### Finding the biaxial strain in the (0001) plane that gives Al5As4P (R3m) the wanted density

We seek the biaxial strain in the (0001) plane at which Al5As4P (R3m) attains a density of 3.331 g/cm³ to within 0.005 g/cm³, determining it through vdW-DF-cx calculations in SIESTA. It should be kept in mind that the available settings are limited to -1, -0.5, 0, +0.5 and +1 %.

Starting at +0.5 %, one obtains 3.354 g/cm³.
The result so far was too high, and since stretching a crystal usually lowers its density, the next run used +1 %, which gave 3.329 g/cm³.
Since this meets the target of 3.331 g/cm³ within the tolerance, the search ended here, having required two runs in all.
An interpolation between the runs places the exact value of 3.331 g/cm³ at about +0.960 %.